Adjusting thickness of a film with (010) faces to reach a set mean nearest-neighbour distance for TiSi2 (Immm)

This section looks for the thickness of a film with (010) faces at which the mean nearest-neighbour distance of TiSi2 (Immm) is 2.6056 Å, within 0.0020 Å. All runs use PBE in CP2K. Calculations can be carried out only at the following settings: 5.1, 8.5, 11.9 and 15.4 Å.

The search starts at 11.9 Å, which gives 2.6230 Å.
To find the direction, a second run is made at 15.4 Å, because the first value is too high. The result is 2.6246 Å.
A run on the other side, at 8.5 Å, follows because the last step led away from the target. It gives 2.6058 Å.
The search is complete, since this value is within the tolerance.

For reference, the complete set of runs is collected here in the order they were made.

| thickness (Å) | mean nearest-neighbour distance (Å) |
|---|---|
| 11.9 | 2.6230 |
| 15.4 | 2.6246 |
| 8.5 | 2.6058 |